Which of 13 crystals of space group P6_422 has a volume per atom of 30.70 Å³, within 0.20 Å³? To find out, we calculate the volume per atom with PBEsol in VASP 6.6.1, one candidate at a time.

We do not need to calculate the mean atomic mass, because it is already known for all candidates, and the table lists it.

| candidate | mean atomic mass (u) |
|---|---|
| CrSi2 | 36.1 |
| WSn2 | 140.4 |
| HgTe | 164.1 |
| TaAl2 | 78.3 |
| GeO2 | 34.9 |
| SiO2 | 20.0 |
| FePO4 | 25.1 |
| VGe2 | 65.4 |
| AlPO4 | 20.3 |
| TaRu2 | 127.7 |
| MoSi2 | 50.7 |
| TaAg2 | 132.2 |
| NbSi2 | 49.7 |

Earlier results for crystals of space group P6_422 show that those with a higher mean atomic mass mostly have a larger volume per atom. We used this to guide our choice of candidates.

Our first choice is MoSi2, with a calculated volume per atom of 13.25 Å³. We need to bring the value up, so the next crystal should have a higher mean atomic mass. We pick HgTe (164.1 u) and get 30.76 Å³. This crystal is therefore the one we set out to find, with 30.70 Å³ as the target, and no further candidates needed checking.